For Pb2TeSe (Pmmm), which share of Se replaced by S brings the lattice parameter b to 6.350 Å, within 0.003 Å? We calculate it with r2SCAN+rVV10, using the unnamed plane-wave code. Only 0, 33.3, 66.7 and 100 % are possible settings for a run here.

Starting from 66.7 %, we obtain 6.307 Å. That is too low. One run does not tell us which way to go, so we try 100 % next and get 6.287 Å. That step went the wrong way, so we try 0 %, on the other side. It gives 6.352 Å. That is inside the tolerance. No further runs are needed.

Here are all of those runs together, in the order we ran them.

| share replaced (%) | b (Å) |
|---|---|
| 66.7 | 6.307 |
| 100 | 6.287 |
| 0 | 6.352 |